Share of Te replaced by As as a handle on the lattice parameter a of Li2Te (antifluorite)

For Li2Te (antifluorite), we want the share of Te replaced by As that gives a lattice parameter a of 6.4976 Å within 0.0060 Å. Calculations with PBE in SIESTA 5.4.2 settle this. Runs are possible only at the following settings: 0, 6.25, 12.5 and 25 %.

At 0 %, the first result is 6.5563 Å.

An extreme setting was used first, and the result was too high. The remaining candidates all lie on one side of it. Next is 6.25 %, with a result of 6.5241 Å.

A straight line through the last two runs reaches the target at about 11.4 %. The nearest available setting is 12.5 %, which gives 6.4988 Å.

That is within the tolerance, which ends the search after three runs.